Calculations with PBE in the unnamed code are used to find the share of In replaced by Ga at which the shear modulus of In2AsP (P-4m2) equals 46 GPa to within 1 GPa. Only the settings 0, 25, 50, 75 and 100 % were available for the runs.

The first run, at 50 %, gives 36 GPa.

This is too low, and a single run does not show which way to go, so a second run is made at 100 %. It gives 46 GPa.

This is within the tolerance, so the search ends here.